**Identifying, among crystals with the zinc-blende structure, a crystal with a specified band gap**

The search covers 12 crystals with the zinc-blende structure, of which one with a band gap of 3.6 eV, to within 0.2 eV, is required. Each candidate is calculated individually with r2SCAN in VASP 6.6.1. The table below gives the mean atomic mass of every candidate, which is known in advance.

| candidate | mean atomic mass (u) |
|---|---|
| HgSe | 139.8 |
| YP | 59.9 |
| ZrC | 51.6 |
| NiGe | 65.7 |
| SnSe | 98.8 |
| BeSe | 44.0 |
| LuBi | 192.0 |
| LaBi | 173.9 |
| KF | 29.0 |
| NaI | 74.9 |
| CaSe | 59.5 |
| PtP | 113.0 |

Among crystals with the zinc-blende structure, a higher mean atomic mass has in earlier results mostly gone together with a smaller band gap. The search draws on this tendency. The first calculation, for LaBi, gives a band gap of 1.5 eV. Since the value falls short of the target, the next candidate should have a lower mean atomic mass. The choice falls on SnSe (98.8 u), which gives 0.2 eV. With SnSe, the result moves away from the target, in contrast to what the rule of thumb suggests. Since the mean atomic mass is clearly not decisive by itself, the search is continued. To raise the result, the search moves to a lower mean atomic mass, selecting KF (29.0 u). The value obtained is 5.7 eV. The last two results, joined by a straight line, point to a mean atomic mass of about 55.7 u. This is best matched among the remaining candidates by CaSe (59.5 u), for which the value is 3.7 eV. This crystal thus satisfies the criterion, and the search ends here.